Screening crystals of space group P-1 for a target band gap

Goal: a band gap of 2.7 eV, within 0.2 eV, among 12 crystals of space group P-1. Candidates are run singly with PBE in GPAW 26.7.0. Structural relaxation was done separately, with PBEsol, before these runs. Candidates and their mean atomic mass, known beforehand:

```
candidate      mean atomic mass (u)
SiGe2SnO8                     35.00
KHg                          119.84
SrCdAs2O7                     41.99
NaMnO2                        27.48
Li4GeO4                       18.27
Ca2MgSb2H4O10                 26.95
Ca2MgP2H4O10                  17.39
Fe2SbAsS2                     62.08
MgWH2O5                       32.24
Ti2GeSnO8                     34.59
Ca2MgBi2H4O10                 36.13
Ca2MgAs2H4O10                 22.02
```

Among crystals of space group P-1, a higher mean atomic mass has mostly gone with a smaller band gap in earlier results. The search uses this to choose candidates. The search starts with Li4GeO4: band gap is 4.1 eV. SrCdAs2O7 follows, chosen for its higher mean atomic mass of 41.99 u. Result: 2.6 eV. This is close enough to 2.7 eV. The crystal sought has been found after two runs.